## A crystal with a prescribed formation energy from among crystals that contain molybdenum

Which of 12 crystals that contain molybdenum reaches a formation energy of -0.89 eV/atom, within 0.07 eV/atom? To answer this, I computed the formation energy of one candidate at a time with PBEsol in Quantum ESPRESSO.

The following table lists the mean atomic mass, already known for every candidate.

| candidate | mean atomic mass (u) |
|---|---|
| MnWMoB2 (Cmmm) | 71.27 |
| Nb2MoN3 (I4/mmm) | 53.96 |
| TiMoN2 (P312) | 42.96 |
| Sr3TiMoO7 (I4mm) | 43.22 |
| PtIrMo6 (Pm-3) | 120.38 |
| CrMoN2 (P-6m2) | 43.99 |
| Ni2Mo (Immm) | 71.11 |
| Nb2Mo2CO3 (P3m1) | 54.72 |
| NiMoSi (half-Heusler) | 60.91 |
| WMo2TeO12 (P4) | 43.46 |
| CoNiMo2Si2 (R-3m) | 60.95 |
| Ti3CrMo2N6 (P-6) | 39.29 |

The choice of candidates was guided by earlier results for crystals that contain molybdenum, in which a higher mean atomic mass was mostly accompanied by a higher formation energy.

The first candidate was Ni2Mo, for which I obtained a formation energy of -0.10 eV/atom.

The value exceeds the target. I therefore chose a candidate with a lower mean atomic mass, namely Nb2MoN3 (53.96 u), and obtained -0.90 eV/atom.

This crystal is therefore the one I was looking for.